Which of 11 crystals of space group Imm2 has a band gap of 1.6 eV, to within 0.2 eV? To answer this, candidates are calculated one after another with HSE06@PBE in GPAW. The geometries were taken from an earlier relaxation with PBEsol. The candidates are listed below together with their mean atomic mass, which is known beforehand.

```
candidate    mean atomic mass (u)
ZrSiO4                      30.55
Sr2Ca2As2O                  60.18
Na3LiZn2S4                  33.49
BaCaZr2O6                   45.59
Zn2CdO3                     48.53
BeCd2SeS2                   62.82
Mg2Pb3SeS4                  87.74
Si3GeSn2                    65.72
AlGa2Sb3                    88.62
Al2Ga3Sb3P2                 69.04
Zn2HgSeS2                   79.07
```

The choice of candidates is guided by earlier results for crystals of space group Imm2, in which a higher mean atomic mass mostly accompanies a smaller band gap.

Mg2Pb3SeS4 is calculated first. Its band gap is 1.1 eV. The value is below the target. A lower mean atomic mass is therefore sought, and Zn2HgSeS2 (79.07 u) is calculated next, giving 1.6 eV. This crystal therefore meets the target of 1.6 eV, and the search concludes after two runs.